The goal is a crystal with a maximum zone-centre phonon frequency without LO shift of 469.9 cm⁻¹, within 20.0 cm⁻¹. The candidates are 10 crystals of three elements. We compute them one after another with MACE-MPA-0+D3(BJ) in MACE 0.3.16.

For each candidate, the bulk modulus is known from previous calculations. These values are shown below.

```
candidate,structure,bulk modulus (GPa)
ZnCS3,R-3c,69
LiSbSe2,Cm,39
ScAl3O6,Cm,184
Al4GaAs5,Imm2,87
MgZnSe2,P6_3mc,56
Al3As2P,Imm2,94
Bi3SbS6,R-3m,31
TiPtS4,P2/m,40
Hf5SiN8,R-3m,217
Mg4ZnO5,C2/m,162
```

Among crystals of three elements, those with a higher bulk modulus mostly have a higher maximum zone-centre phonon frequency without LO shift, according to earlier results. The search uses this trend. We start with LiSbSe2, which gives 201.3 cm⁻¹. This falls short of the target. The next candidate has a higher bulk modulus. We choose Al3As2P, with 94 GPa, which yields 406.1 cm⁻¹. The result undershoots. A higher bulk modulus should help, so we take Mg4ZnO5 (162 GPa). It returns 563.5 cm⁻¹. The search ends without a match. The results so far and the search rule place the wanted crystal at a bulk modulus between 94 GPa and 162 GPa. No untried candidate has a bulk modulus in that range. The closest result was that of Al3As2P, at 406.1 cm⁻¹.